The goal is to find the pressure that gives Al4In3As4P3 (R3m) a band gap of 1.16 eV, within 0.01 eV. Calculations with r2SCAN in VASP 6.6.1 are used for this. These calculations start from structures that had already been relaxed with PBEsol. The set of possible settings is 0, 1.5, 3 and 4.5 GPa, and no others can be run.

The first calculation is at 0 GPa. The result is 1.30 eV. A value above the target at the end of the range leaves only one direction open. The run with 3 GPa comes next and gives 1.16 eV. The result of 1.16 eV is within the tolerance. So the target is reached at 3 GPa. The search needed two runs.